This section determines the biaxial strain in the (0001) plane for which HfV2SiC2 (P3m1) has a volume per atom of 12.078 Å³, with a tolerance of 0.020 Å³. The calculations were done with UPET 0.3.1 at the PET-OMat-S level. Calculations are available only at the following settings: -3.6, -2.4, -1.2 and 0 %.

The first run, at -3.6 %, gives 11.580 Å³. The current result is too low. Since stretching a crystal usually gives it more volume, the next run uses -2.4 %, on the side this indicates. It gives 11.742 Å³. A straight line through the last two points meets the target at about +0.1 %, so the next run is at 0 %, the nearest available setting. It gives 12.075 Å³. This is within the tolerance, and the search ends.